Calculations with PBE, carried out in GPAW 26.7.0, are used to find the biaxial strain in the (010) plane at which InOF (Fddd) has a minimum direct gap of 1.32 eV, to within 0.01 eV. At settings other than -0.75, 0, +0.75 and +1.5 %, no runs could be done.

The search begins at 0 %, where the result is 1.40 eV. This value is too high. Since a single run does not indicate in which direction to proceed, a second run is made at +0.75 %. It gives 1.32 eV. This lies within the tolerance, and the search ends after two runs.